This brief searches 12 crystals of space group P-6m2 that contain ruthenium for an elastic constant C12 of 153 GPa within 7 GPa. Candidates are calculated one by one with SevenNet-0 in SevenNet.

Earlier calculations give the following formation energy for each candidate.

| candidate | formation energy (eV/atom) |
|---|---|
| Co3Ni5Ru2 | 0.1003 |
| Co3Ag5Ru2 | 0.1737 |
| Ir3Ru7 | 0.0307 |
| TiPdRu2Si2 | −0.5022 |
| NiRu5 | 0.0692 |
| Zn5Co3Ru2 | 0.0491 |
| Co3Ru3WMo | −0.0448 |
| CoPdRu2Si2 | −0.3571 |
| Ru4SiGe | −0.2107 |
| CoNiRu2 | 0.1399 |
| Ru8SiGe3 | −0.1517 |
| Al5Co3Ru2 | −0.0008 |

Earlier results for crystals of space group P-6m2 that contain ruthenium show that those with a higher formation energy mostly have a lower elastic constant C12, which guides the choice. First comes CoNiRu2. Its elastic constant C12 is 231 GPa. Too high, so the search moves to a higher formation energy and takes Co3Ag5Ru2, with 0.1737 eV/atom. The result is 156 GPa. The result is close enough to the target, and the search among crystals stops here.